This study searches among 10 crystals of space group Pmm2 for one with a band gap of 1.62 eV, to within 0.07 eV, calculating candidates one by one with PBEsol in the unnamed code.

For all candidates, the mean atomic mass is known in advance, as shown below.

| candidate | mean atomic mass (u) |
|---|---|
| Al2GaInN4 | 36.82 |
| ZrSiGe2O6 | 36.06 |
| ZrHf5Ni3Pt3Ge6 | 121.15 |
| Sr4ZrHfTi2O12 | 45.40 |
| NiPdSi2 | 55.32 |
| GaIn3As4 | 89.23 |
| MnCoNiPt | 91.91 |
| VWC2 | 64.70 |
| ZrHf2GeO8 | 54.07 |
| TaPb2BiO6 | 90.03 |

In earlier results for crystals of space group Pmm2, candidates with a higher mean atomic mass have mostly had a smaller band gap. This is used here to narrow the choice.

For VWC2, the first candidate, the result is 0.00 eV.

As the result falls short of the target, we turn to a crystal with a lower mean atomic mass, namely ZrSiGe2O6 (36.06 u), which yields 1.63 eV.

The value of 1.63 eV for ZrSiGe2O6 satisfies the target of 1.62 eV, and the search is complete after two runs.